### Crystals of four elements: matching a target effective electron mass

Which of 12 crystals of four elements has an effective electron mass of 0.353 mₑ, within 0.050 mₑ? Each candidate is calculated in turn. The calculations use PBEsol in GPAW. For each candidate, the minimum direct gap is known from previous calculations. The table collects these values.

```
candidate,minimum direct gap (eV)
BaSrHf2O6 (R3m),3.58
CsKNiF6 (F-43m),1.78
K2GeSnCl6 (Pm),2.80
Cd2SiSnP4 (I-4),1.15
MgZn3Cd2O6 (Cm),0.47
CaGaInTe4 (I-4),0.79
Mg2ScSe3F (P-6m2),1.50
TaAlN2O (C2/m),1.42
AlGa2SbAs2 (Imm2),0.42
RbPbI2Br (P4/mmm),1.12
SrHfAl2O6 (R32),3.69
HfCu2WO6 (R-3),0.58
```

Earlier results for crystals of four elements show a trend. Those with a larger minimum direct gap mostly have a larger effective electron mass. This guides the choice. The rule applies only to crystals of four elements. First candidate: CsKNiF6. The calculation gives 3.632 mₑ. Too high. The next pick is AlGa2SbAs2, whose minimum direct gap is smaller, at 0.42 eV. The result is 0.040 mₑ. The last two results suggest, on a straight line, a minimum direct gap of about 0.54 eV. The nearest candidate still open is HfCu2WO6 (0.58 eV). Its result is 0.549 mₑ. This lies above the target. The search moves to a smaller minimum direct gap. The candidate is MgZn3Cd2O6 (0.47 eV), and it gives 0.112 mₑ. No crystal was found. By the guiding rule, the minimum direct gap should lie between 0.47 eV and 0.58 eV. None of the remaining candidates has a minimum direct gap in that window. The nearest value was 0.549 mₑ, for HfCu2WO6. The target was 0.353 mₑ.